Using SevenNet-0 in SevenNet 0.13.0, I look for the biaxial strain in the (001) plane at which the volume per atom of Si5Sn2Pb (Pm) equals 26.95 Å³, within 0.01 Å³. You can choose among 0, +1.2, +2.4 and +3.6 %, since these are the settings at which runs can be done.

The first calculation is at 0 %. It gives 26.58 Å³. The current result is too low. I use the fact that stretching a crystal usually gives it more volume to choose the side, and run +1.2 %. The result is 26.79 Å³. According to a linear estimate from the last two runs, about +2.1 % should hit the target. The nearest available choice is +2.4 %. It yields 26.92 Å³. I keep going the same way, to +3.6 %, since the last step was right but too short. It yields 26.99 Å³. Neither +2.4 % nor +3.6 % gives a result within the tolerance, although they are neighbours and 26.95 Å³ lies between their results. There is no setting in between to try. The closest is +2.4 %, at 26.92 Å³, and a straight line between the two results suggests about +2.9 %.

I summarize the runs described so far in this table, keeping the order in which they were done.

\begin{tabular}{lr}
\hline
strain (\%) & volume per atom (Å³) \\
\hline
0 & 26.58 \\
1.2 & 26.79 \\
2.4 & 26.92 \\
3.6 & 26.99 \\
\hline
\end{tabular}